Finding the strain along [110] under uniaxial stress that gives FeNi3 (Cu3Au type) a chosen mean nearest-neighbour distance

Using LDA in VASP, I searched for the strain along [110] under uniaxial stress at which FeNi3 (Cu3Au type) has a mean nearest-neighbour distance of 2.393 Å, with a tolerance of 0.004 Å. Because the available runs cover just -3, -2, -1 and 0 %, the question can only be answered to the resolution of these settings.

I started at −3 %, which gives 2.366 Å.

It is known that stretching a crystal usually moves its atoms apart. As the result up to this point was too low, this pointed towards −2 %, which gave 2.391 Å.

Since this is within the tolerance, the search stopped at this point, having taken two runs.